## Tuning the uniaxial stress of Zn5CdO6 (Cm) by strain along [100] under uniaxial stress

For Zn5CdO6 (Cm), the strain along [100] under uniaxial stress that gives a uniaxial stress of 2.122 GPa, within 0.200 GPa, is sought with PBE calculations in VASP 6.6.1. The search is limited to runs at -2, -1, +1 and +2 %.

A first calculation at +1 % yields 1.020 GPa.
It is known that more stretching needs more tensile stress. With the current value too low, the next setting is +2 %, giving 2.075 GPa.
With 2.075 GPa at +2 %, the target of 2.122 GPa is met after two runs.